What biaxial strain in the (0001) plane gives GaInS2 (R3m) a minimum direct gap of 0.51 eV, within 0.04 eV? LDA calculations in FLEUR MaX-R8.1 provide the answer. The structures were relaxed beforehand with PBE+D3(BJ). Calculations are available only at -2, -1, 0, +1 and +2 %.

The first result, at -2 %, is 1.13 eV. At the first setting, which lies at one end of those available, the value is too high. It follows that the next candidate is 0 %. This run gives 0.71 eV. A linear estimate from the last two runs puts the target near +1.0 %. The closest available setting is +1 %, which gives 0.52 eV. That lies close enough to the target of 0.51 eV, and the search stops here.

The complete set of runs, in chronological order, is given in the table.

```
strain (%)  minimum direct gap (eV)
-2                             1.13
0                              0.71
1                              0.52
```